Target minimum direct gap for SrCa2P2O8 (R-3m): search over strain along [0001] under uniaxial stress

At which strain along [0001] under uniaxial stress does the minimum direct gap of SrCa2P2O8 (R-3m) reach 5.39 eV, within 0.01 eV? We answer this with vdW-DF-cx calculations in VASP. Before these calculations, all structures were relaxed with a different method, r2SCAN. Calculations can be done at 0, +1.2, +2.4 and +3.6 % only, which sets the resolution of the answer.

The first run, at 0 %, gives 5.50 eV. Run one was made at the edge of the available settings. Its value was too high, which leaves settings on one side only. Setting +1.2 % comes next and gives 5.47 eV. A linear estimate from the last two runs puts the target near +4.4 %. We run at +3.6 %, the closest available setting, and obtain 5.39 eV. With this, the target is met and the search is complete.